### Exercise: adjusting the pressure to set the volume per atom of RbHf2GaO6 (P4/mmm)

The task is to find the pressure at which RbHf2GaO6 (P4/mmm) has a volume per atom of 14.066 Å³, within 0.040 Å³. The calculations are carried out with PBEsol in CP2K. Calculations can only be run at the following settings: 0, 2.5, 5, 7.5 and 10 GPa.

We start at 0 GPa, which gives 14.289 Å³. The value so far is too high. Since pressure lowers the volume per atom, the next setting should be 2.5 GPa, which gives 14.062 Å³. This result is close enough to the target, so no further runs are needed.